For AlFe (CsCl type), I searched for the biaxial strain in the (001) plane that brings the density to 5.65 g/cm³ ± 0.01 g/cm³. All runs used revPBE in GPAW 26.7.0. Calculations can be carried out at -0.8, 0, +0.8 and +1.6 % and at no other setting.

At +0.8 %, the first result was 5.61 g/cm³. The last value was too low. Because stretching a crystal usually lowers its density, I chose -0.8 % for the next run, and it gave 5.69 g/cm³. A straight line through the last two runs reaches the target at about 0.00 %. The nearest available setting is 0 %, which gave 5.65 g/cm³. The result lies within the tolerance of the target, so no further runs are needed.

I summarize the runs in the table that follows, keeping the order in which they were run.

| strain (%) | density (g/cm³) |
|---|---|
| 0.8 | 5.61 |
| -0.8 | 5.69 |
| 0 | 5.65 |